Question: at which biaxial strain in the (0001) plane does the band gap of ScGa2InO6 (R3) reach 2.595 eV, within 0.020 eV? Answered with PBE calculations in SIESTA 5.4.2. Calculations can be done at -1.5, -0.75, 0, +0.75 and +1.5 % only.

At 0 % the calculation gives 2.439 eV. The value is below the target, and the direction is not yet known. Second run at +0.75 % gives 2.353 eV. From a linear estimate, the target lies at about -1.36 %. Running the nearest setting, -1.5 %: 2.581 eV. This is within the tolerance, so the search ends.